# Screening crystals of space group P4mm by maximum zone-centre phonon frequency without LO shift

We search 9 crystals of space group P4mm for a maximum zone-centre phonon frequency without LO shift of 393 cm⁻¹ within 20 cm⁻¹, computing one candidate at a time with SevenNet-l3i5 in SevenNet. The table below lists the mean atomic mass of every candidate, which is already known.

| candidate | mean atomic mass (u) |
|---|---|
| ReMoO6 | 47 |
| CdFeIrPb | 142 |
| Hf2V2SiGe | 93 |
| Mg2TiSnO6 | 31 |
| Co3Ni3Cu2 | 60 |
| CuBiO2 | 76 |
| Nb2V2SiGe | 65 |
| Co3Ni3Pt2 | 93 |
| NiCu2Ir | 95 |

Among crystals of space group P4mm, those with a higher mean atomic mass mostly have a lower maximum zone-centre phonon frequency without LO shift in earlier results, and this guides our choice.

The search begins with Co3Ni3Pt2. The calculation yields a maximum zone-centre phonon frequency without LO shift of 270 cm⁻¹. To raise the value, you take CuBiO2, with a lower mean atomic mass (76 u), and obtain 346 cm⁻¹. The last two points suggest, on a straight line, a mean atomic mass of roughly 65 u. Among the remaining crystals Nb2V2SiGe is closest, at 65 u. Its result is 392 cm⁻¹. That matches the target of 393 cm⁻¹, and the search ends after three runs.